**Strain along [001] under uniaxial stress required for a target mean nearest-neighbour distance in MnCoNi6 (Pmm2)**

For MnCoNi6 (Pmm2), runs with PBE in VASP were used to locate the strain along [001] under uniaxial stress that gives a mean nearest-neighbour distance of 2.459 Å ± 0.001 Å. Results exist for the settings 0, +1.5, +3 and +4.5 % only. Intermediate settings were not computed.

The first run, at +1.5 %, gives 2.467 Å.
As the result exceeds the target and its dependence is not yet known, a further run is made at +3 %. It gives 2.459 Å.
The result is close enough to 2.459 Å, so no further runs are needed. The search took two runs.